# Which of the crystals of the CsCl type that contain silver has the formation energy we are after

To find which of 9 crystals of the CsCl type that contain silver reaches a formation energy of -0.31 eV/atom (within 0.06 eV/atom), I calculated candidates one after the other using r2SCAN in the unnamed code. For each candidate, the volume per atom is known from previous calculations:

| candidate | volume per atom (Å³) |
|---|---|
| AgBr | 22.669 |
| AgMo | 16.370 |
| ScAg | 19.894 |
| MnAg | 16.671 |
| AgRe | 15.502 |
| ZnAg | 15.470 |
| CdAg | 18.688 |
| AgW | 16.289 |
| LiAg | 15.493 |

The guide here was a trend from earlier results for crystals of the CsCl type that contain silver, in which a larger volume per atom mostly comes with a lower formation energy.

The first candidate was AgRe, and its formation energy came out as 1.31 eV/atom. That is too high, so the next candidate needed a larger volume per atom: AgBr, with 22.669 Å³. It gave -0.37 eV/atom. This one fits, and the search ended after two runs.